## Setting the volume per atom of V3Sn (Pm-3n) through the choice of share of V replaced by Nb

We want the share of V replaced by Nb at which V3Sn (Pm-3n) has a volume per atom of 15.0 Å³, to within 0.2 Å³. The runs use PET-MAD-S 1.6 in UPET. The available settings are 0, 16.7, 66.7, 83.3 and 100 %. There are no runs at any other setting.

First run, at 66.7 %: 17.5 Å³. Too high, and one run alone gives no direction. At 83.3 % the result is 18.1 Å³. The step went the wrong way, so we switch sides to 16.7 %. It gives 15.6 Å³. Draw a straight line through the last two points: it hits the target near 1 %. We take 0 %, the closest setting, and get 15.0 Å³. That is within the tolerance, so the search stops here.

Written out in one place, the runs above in the order they were made:

```
share replaced (%),volume per atom (Å³)
66.7,17.5
83.3,18.1
16.7,15.6
0,15.0
```